We look for the biaxial strain in the (001) plane that brings the volume per atom of NbAlO4 (C2/m) to 11.578 Å³, allowing a deviation of 0.030 Å³. The runs are PBE calculations carried out in GPAW. Calculations are available only at -4.5, -3, -1.5 and 0 %, so the answer has to be chosen from among these settings.

Starting at 0 %, the result is 12.030 Å³.

The result up to now is too high. It is known that stretching a crystal usually gives it more volume, so the setting should be changed in that sense, and we therefore try -3 %, obtaining 11.571 Å³. With this result inside the tolerance, the search is finished.